### Finding the biaxial strain in the (001) plane that gives Al5GaAs6 (Pmm2) a chosen effective hole mass

Calculations with PBE+D4 in CP2K are used to find the biaxial strain in the (001) plane at which Al5GaAs6 (Pmm2) has an effective hole mass of 0.268 mₑ, to within 0.020 mₑ. The calculations used crystal structures that had been relaxed beforehand with PBE. At settings other than -3, -1.5, 0, +1.5 and +3 %, no runs could be done.

The search begins at 0 %, and the result there is 0.199 mₑ. Too low so far, and with only one run the direction is not known. A second run at +3 % gives 0.168 mₑ. This moved away from the target, so we go to the other side, to -1.5 %, which gives 0.204 mₑ. This moved toward the target without reaching it, so we go further to -3 %, which gives 0.321 mₑ. No available setting meets the target. The results for -3 % and -1.5 % enclose 0.268 mₑ, yet both lie outside the tolerance. Of these, -3 % comes closest with 0.321 mₑ. Interpolating in a straight line gives about -2.3 % for the setting that would match.